Which of 12 crystals of space group R-3 has a band gap of 3.7 eV, within 0.2 eV? I worked through them one at a time with r2SCAN calculations in GPAW 26.7.0.

The table below gives the known mean atomic mass of each candidate.

```
candidate  mean atomic mass (u)
InTlB2O6                     44
La3Pd2                      126
AgNbO3                       50
ZnGeO3                       37
Ca3WO6                       40
TlMo6Te8                    120
LaSn2BiO6                    68
NaAuC2N2                     45
CsAuC2N2                     64
La2MgWO6                     58
KAsF6                        29
Ba3WO6                       69
```

For crystals of space group R-3, earlier results show that those with a higher mean atomic mass mostly have a smaller band gap, so I used that to guide the choice.

The first run, on KAsF6, gives 6.4 eV.

Since the value is too high, the next choice is Ba3WO6, whose mean atomic mass is higher at 69 u. The result is 3.4 eV.

A straight line through the last two results puts the target at a mean atomic mass of about 65 u. Of the candidates left, CsAuC2N2 comes nearest with 64 u, and it gives 3.7 eV.

So this crystal is the answer, after three runs.